Using GPAW with SCAN, the minimum direct gap is calculated for one candidate at a time, to find which of 8 crystals that contain beryllium has a value of 8.173 eV, within 0.200 eV. For the relaxation of the crystal structures, r2SCAN was used, a different method from the one behind these values.

The mean atomic mass of each candidate is already known and is listed in the table below.

| candidate | mean atomic mass (u) |
|---|---|
| ZnBeS2 (P-4m2) | 34.6 |
| Zn2BeTeSe2 (P3m1) | 70.9 |
| BeS (zinc blende) | 20.5 |
| BeCd3S4 (I-42m) | 59.3 |
| Zn3BeS4 (P3m1) | 41.7 |
| BeO (P4_2/mnm) | 12.5 |
| BaBe2P2 (I4/mmm) | 43.5 |
| ZnBeTeS (Cm) | 58.5 |

Earlier results for crystals that contain beryllium show that those with a higher mean atomic mass mostly have a lower value of the minimum direct gap. This was used to guide the choice of candidates.

1. The first candidate is Zn3BeS4, and its minimum direct gap comes out as 3.150 eV.
2. The result lies below the target, so BeS is tried next, as its mean atomic mass is lower (20.5 u). It gives 6.213 eV.
3. This is too low, so the next candidate has a lower mean atomic mass: BeO, with 12.5 u. It gives 8.046 eV.

The result is within the tolerance, which means this crystal is the answer, found after three runs.